Among 11 crystals of 5 elements, one with a band gap of 3.0 eV, within 0.1 eV, was sought. Each candidate was calculated in turn with LDA in VASP. Earlier calculations had already given the volume per atom of every candidate. These values are listed below.

```
candidate	structure	volume per atom (Å³)
MgZnCd4SeS5	Pm	23.3
Sn2Pb2TeSeS2	P4/mmm	26.8
Sr4ZrTiMn2O12	I4/mmm	11.6
TaWMoAs2P	Cm	15.5
MgAl2Ga2CdO8	Imm2	10.3
Ba2Ca2HfTi3O12	P-4	12.0
LuY2ScTa4O16	C2	11.4
BaSrAgSbO6	I-4	13.4
LaScTaNbO8	C2	11.9
AgAuHgSiTe4	I-4	29.7
CrGa4Fe2WGe4	I-42m	14.7
```

The choice was guided by earlier results for crystals of 5 elements, in which a larger volume per atom mostly went with a smaller band gap. The search began with BaSrAgSbO6, which gave 0.9 eV. Too low, so the search moved to a smaller volume per atom, choosing MgAl2Ga2CdO8 at 10.3 Å³. It gave 3.0 eV. This crystal met the target within the tolerance, so the search ended here.